### A target elastic constant C12 among crystals that contain sulfur

We seek a crystal with an elastic constant C12 of 87.15 GPa, within 3.00 GPa, among 16 crystals that contain sulfur. Each candidate is calculated in turn with MACE-MPA-0, using MACE 0.3.16. The starting point is the volume per atom of each candidate, taken from earlier calculations. The table lists them.

```
candidate   structure  volume per atom (Å³)
HfSO            P2_13                15.290
PrTiSO2        P4/mmm                15.106
Na3SeS2        P4/mmm                20.178
Y2GaInS6        P-6m2                24.084
TaAgS3            R3c                20.307
MgZnS2          P-4m2                21.660
Mg2Cd2TeS3       P3m1                27.025
CuSiAsS           R3m                19.432
Mg6CuS7          R-3m                17.511
Cd3Hg3SeS5       P3m1                27.338
MgZn2HgS4        P3m1                22.605
Mg4Te2SeS        P3m1                29.691
BeHg2SeS2        P3m1                23.273
Zn3Se2S         I-4m2                22.529
InS         rock salt                22.574
Al2CuAgS4         I-4                20.238
```

Earlier results for crystals that contain sulfur show that the volume per atom and the elastic constant C12 mostly move in opposite directions. This trend guides the choice of candidates.

1. The first candidate is Mg4Te2SeS. Its elastic constant C12 comes out as 35.83 GPa.
2. This result is too low. A crystal with a smaller volume per atom is taken next. This is BeHg2SeS2, with a volume per atom of 23.273 Å³, and it gives 38.45 GPa.
3. Since the result is too low, a candidate with a smaller volume per atom is chosen. Mg6CuS7 has a volume per atom of 17.511 Å³ and gives 85.86 GPa.

With this result the sought crystal is found. The search is complete.